The density of InAgSO (P3m1) should come to 5.65 g/cm³, within 0.01 g/cm³. Calculations in Quantum ESPRESSO with PBE show at which pressure this happens. Runs are possible only at 0, 1, 2 and 4 GPa.

The first try uses 0 GPa and yields 5.57 g/cm³.

The value so far is too low. Since pressure raises the density, the next run uses 1 GPa. It gives 5.65 g/cm³.

With 5.65 g/cm³ at 1 GPa, the search ends after two runs.